Search over biaxial strain in the (001) plane for TiMoC (I-4m2): the volume per atom should come to 12.90 Å³ within 0.01 Å³. Calculations: PET-OMat-S, UPET 0.3.1. Only the settings -1, -0.5, 0, +0.5 and +1 % are open for runs.

The first run, at 0 %, gives 12.97 Å³. So far the result is too high. Because stretching a crystal usually gives it more volume, the search moves to -1 %. The result there is 12.84 Å³. On a straight line through the last two runs, the target falls at about -0.54 %. The run at -0.5 %, closest to that, gives 12.90 Å³. This meets the target within the tolerance, and no further runs are needed.